One at a time, 11 crystals of three elements are examined with CHGNet 0.3.0 in the chgnet package to find a crystal whose Debye temperature comes to 187 K, within 10 K.

Each candidate's mean nearest-neighbour distance is known from earlier work of this kind and is shown in the following table.

| candidate | mean nearest-neighbour distance (Å) |
|---|---|
| InCuTe2 (I-42d) | 2.6646 |
| ZnSiN2 (P3m1) | 1.7971 |
| W3MoO12 (Cm) | 1.8445 |
| Cr3NiO6 (R3) | 1.9837 |
| GaAlAs2 (P-4m2) | 2.4844 |
| HfVO4 (Pmn2_1) | 1.9374 |
| GeSiC2 (P-4m2) | 1.9239 |
| FeSbO3 (R3c) | 2.0205 |
| ZrGeO4 (P2/c) | 1.9368 |
| Hf4C3N (Pm-3m) | 2.3097 |
| HfRh3B (Pm-3m) | 2.2349 |

The choice of candidates is guided by a trend seen in earlier results for crystals of three elements, in which a larger mean nearest-neighbour distance is mostly accompanied by a lower Debye temperature. The first calculation, for HfRh3B, yields 261 K. The last result lies above the target, which points to a crystal with a larger mean nearest-neighbour distance. Hf4C3N, at 2.3097 Å, produces 381 K. Here the rule of thumb fails: Hf4C3N moves the result away from the target, showing that the mean nearest-neighbour distance does not tell the whole story. The search carries on. With the value above the target, InCuTe2 is chosen for its larger mean nearest-neighbour distance of 2.6646 Å. Its result is 58 K. The target should lie near a mean nearest-neighbour distance of 2.5229 Å, by a straight line through the last two results. GaAlAs2 has 2.4844 Å, the nearest value left. The calculation gives 182 K. That matches the target of 187 K, so this crystal is the one being looked for.